**A crystal with a chosen density of states at the Fermi level among crystals that contain sulfur**

Here is how I searched the 12 crystals that contain sulfur for one with a density of states at the Fermi level of 0.160 states/eV per atom, to within 0.030 states/eV per atom. Each density of states at the Fermi level was calculated separately with PBE in GPAW. The table below lists the mean atomic mass of each candidate, which was already known.

```
candidate           mean atomic mass (u)
VWS4 (Cmmm)                        60.50
CuSbS2 (C2/m)                      62.36
MgCdSn2PbS5 (I4mm)                 74.16
Nb2S5 (Cmmm)                       49.44
AuSbS2 (C2/m)                      95.71
ZnCdSn2PbS5 (I4mm)                 78.27
MoS3 (ReO3 type)                   48.03
Nb2S5 (I4/mmm)                     49.44
La2ZnNiS6 (R-3)                    59.43
Nb2S5 (C2/m)                       49.44
Nb2S5 (P2/m)                       49.44
CdHgSn2PbS5 (I4mm)                 91.79
```

Since earlier results for crystals that contain sulfur show that a higher mean atomic mass mostly comes with a lower density of states at the Fermi level, I let this guide the choice.

The search began with Nb2S5 (P2/m), at 0.758 states/eV per atom. Being too high, the result pointed to a crystal with a higher mean atomic mass. That was ZnCdSn2PbS5, at 78.27 u, with a result of 0.022 states/eV per atom. A linear estimate from the last two results gives a mean atomic mass of roughly 72.86 u, so I took MgCdSn2PbS5, the nearest of those left at 74.16 u, and got 0.013 states/eV per atom. MgCdSn2PbS5 did not behave as the rule of thumb suggested and moved the result away from the target. Evidently the mean atomic mass is not the whole story, and I kept going. Since the result was below the target, I moved to CuSbS2, with a lower mean atomic mass of 62.36 u, and got 0.131 states/eV per atom. This is therefore the crystal the search was meant to find, reached after four runs.